ScAlGaInO6 (R3): finding the biaxial strain in the (0001) plane that gives the wanted band gap

We want the band gap of ScAlGaInO6 (R3) to be 2.576 eV, give or take 0.040 eV. The setting we change is the biaxial strain in the (0001) plane. Each run is a rev-vdW-DF2 calculation in CP2K. The crystal structures were relaxed beforehand with a different method, PBE. Pick from -3, -1.5, 0, +1.5 and +3 %. Those are the only settings we can run.

The first run, at 0 %, gives 3.049 eV. We are above the target, but one run gives no direction. The second run, at +1.5 %, gives 2.824 eV.

A straight line through the last two points meets the target at roughly +3.2 %. So we try +3 % next. The result is 2.550 eV. This is close enough to the target of 2.576 eV, and we stop after three runs.